This entry records the search for a crystal, among 10 crystals that contain tantalum, with a band gap of 3.069 eV, within 0.090 eV. The band gap is calculated with WC in Quantum ESPRESSO 7.5, one candidate at a time. The crystal structures had been relaxed with PBEsol before these calculations were performed. Each candidate is listed below with its previously known mean atomic mass.

| candidate | mean atomic mass (u) |
|---|---|
| TaWN2 (Imm2) | 98.20 |
| Li2TaVSe6 (R3) | 71.96 |
| TaVN2 (Imm2) | 64.98 |
| TaAs (I4_1md) | 127.94 |
| TaCo2Cu (P4/mmm) | 90.59 |
| Li2TaSbO6 (R-3) | 41.26 |
| TaVCN (R3m) | 64.48 |
| Ta2O5 (I4/mmm) | 63.13 |
| KTaO3 (Cmmm) | 53.61 |
| TaAsO4 (Pmn2_1) | 53.31 |

The search is guided by earlier results for crystals that contain tantalum: in these, a higher mean atomic mass is mostly accompanied by a smaller band gap. TaWN2 is taken as the starting candidate, and its band gap is found to be 0.000 eV. With the value too low, Li2TaSbO6 is chosen next for its lower mean atomic mass of 41.26 u. The calculation returns 3.068 eV. The deviation from the target is within the tolerance, which identifies this crystal as the one sought.